# Adjusting share of Lu replaced by In to reach a target lattice parameter a in LuGaO3 (R3)

This search looks for the share of Lu replaced by In that brings the lattice parameter a of LuGaO3 (R3) to 5.346 Å within 0.004 Å. All runs use PBEsol in the unnamed code. The available settings are 0, 25, 50, 75 and 100 %, and runs at settings in between are not possible.

The search begins at 25 %, which gives 5.401 Å. The result lies above the target. To find out which way to move, a second run is made at 50 %, giving 5.384 Å. Since the value moved the right way but fell short, 100 % is tried next, with a result of 5.346 Å. Here the result falls within the tolerance around the target 5.346 Å, and the search ends.